The aim is to find the pressure that brings the net spin moment per atom of Co3PtSiS2 (R-3m) to 0.340 μB, within 0.008 μB. We answer this with RPBE in GPAW 26.7.0. The crystal structures come from a prior relaxation with PBEsol. The available settings are limited to 0, 5, 10, 15 and 20 GPa.

The search begins at 15 GPa, which gives 0.217 μB. Since one run alone does not reveal the direction and the value is too low, we try 5 GPa next and obtain 0.296 μB. The last two runs define a straight line that meets the target at about −0.6 GPa. We therefore calculate at 0 GPa, the nearest option, which gives 0.344 μB. This satisfies the tolerance, and the search concludes.